We searched 13 crystals that contain lithium for a formation energy of -0.7387 eV/atom (tolerance 0.0800 eV/atom), calculating one candidate after another with AM05 in Quantum ESPRESSO. Earlier calculations give the mean nearest-neighbour distance of each candidate:

| candidate | structure | mean nearest-neighbour distance (Å) |
|---|---|---|
| LiMgOs2O6 | R32 | 1.945 |
| BaLiAs | P-6m2 | 2.884 |
| BaLiBi | P-6m2 | 3.109 |
| LiNbO3 | P4mm | 1.924 |
| Li3Si | Cu3Au type | 2.772 |
| BaLiSb | P-6m2 | 3.052 |
| LiOsO3 | R-3c | 1.919 |
| LiScRhSb | F-43m | 2.754 |
| LiInO | P4/mmm | 2.156 |
| CaLiP | P-62m | 2.743 |
| LiNbO3 | R3m | 1.896 |
| BaLiP | P-6m2 | 2.813 |
| LiInSe | P4/mmm | 2.653 |

Going by earlier results for crystals that contain lithium, candidates with a larger mean nearest-neighbour distance should mostly have a higher formation energy, so the choice is made on that basis.

We began with BaLiSb, which gives -0.8858 eV/atom. The result is below the target, so we moved to BaLiBi, whose mean nearest-neighbour distance is larger at 3.109 Å. It gives -0.7843 eV/atom. This meets the target of -0.7387 eV/atom, so it is the crystal in question.